Target: a minimum direct gap of 1.98 eV, within 0.10 eV, among 11 crystals of space group R-3. Candidates are computed one by one using PBEsol in VASP. Earlier calculations give the formation energy of each candidate:

| candidate | formation energy (eV/atom) |
|---|---|
| Li16Ta2P8O | -0.821 |
| WTeO6 | -1.557 |
| CaPbC2O6 | -1.905 |
| ScInB2O6 | -2.625 |
| ScAlBi2O6 | -2.317 |
| LaScB2S6 | -1.150 |
| LaCu3S3 | -0.929 |
| CaMnO3 | -2.364 |
| Mg6TeSeO12 | -2.143 |
| ScSbO3 | -2.406 |
| Na2SnTeO6 | -1.551 |

Among crystals of space group R-3, a higher formation energy has mostly gone with a smaller minimum direct gap in earlier results. The choice follows this. We start with Mg6TeSeO12, which gives 2.84 eV. Too high. Next is WTeO6, with the higher formation energy of -1.557 eV/atom, giving 2.38 eV. From a straight line through the last two points, the formation energy should be near -1.047 eV/atom. We choose LaScB2S6, with -1.150 eV/atom, and obtain 2.01 eV. That matches 1.98 eV within tolerance, and this crystal is the one looked for, found after three runs.